### A target minimum direct gap among crystals that contain calcium

Here we have 13 crystals that contain calcium, and we want the one whose minimum direct gap is 1.41 eV, give or take 0.20 eV. The minimum direct gap of each candidate gets calculated with G0W0@r2SCAN in VASP 6.6.1, one after the other. Before any of these calculations, the crystal structures had been relaxed with r2SCAN, which is another method. Already known for each candidate is its mean atomic mass, shown below.

\begin{tabular}{lr}
\hline
candidate & mean atomic mass (u) \\
\hline
Ca3HfTiO7 (I4mm) & 38.2 \\
CaMgC2O6 (R-3) & 18.4 \\
Ca2ZrTiO6 (P4/mmm) & 31.5 \\
CaWSe4 (I4\_1/a) & 90.0 \\
Ca3HfSnO7 (I4mm) & 44.1 \\
Ca2ZnO3 (P-3m1) & 32.3 \\
SrCaZr2O6 (P4/mmm) & 40.6 \\
Ca2TaAlO6 (Fm-3m) & 38.4 \\
Ca2CdO3 (P-3m1) & 40.1 \\
CaWO4 (I4\_1/a) & 48.0 \\
SrCaSn2O6 (P4/mmm) & 46.1 \\
Ca2MgO3 (P-3m1) & 25.4 \\
CaWS4 (I4\_1/a) & 58.7 \\
\hline
\end{tabular}

So for crystals that contain calcium, earlier results say the mean atomic mass and the minimum direct gap mostly move in opposite directions. A higher mean atomic mass tends to mean a smaller minimum direct gap, and we pick on that basis. First up is CaMgC2O6, at 9.36 eV. The value is too high. A crystal with a higher mean atomic mass is taken next, CaWSe4 (90.0 u), and gives 1.47 eV. So this is the crystal we were looking for.